## Finding the biaxial strain in the (110) plane that gives LiCl (rock salt) a chosen band gap

The aim is to find the biaxial strain in the (110) plane for which LiCl (rock salt) has a band gap of 6.66 eV, with a tolerance of 0.03 eV. Each run is a calculation with r2SCAN in the unnamed code. Calculations are available only at the following settings: 0, +1.5, +3 and +4.5 %.

The first run, at 0 %, gives 7.29 eV. With the first run at the edge of the range and its value too high, there is just one direction left. We continue with +3 % and obtain 6.88 eV. A straight line through the last two runs reaches the target at about +4.6 %. The nearest setting available is +4.5 %, which gives 6.67 eV. With this result the target of 6.66 eV is met, and the search ends.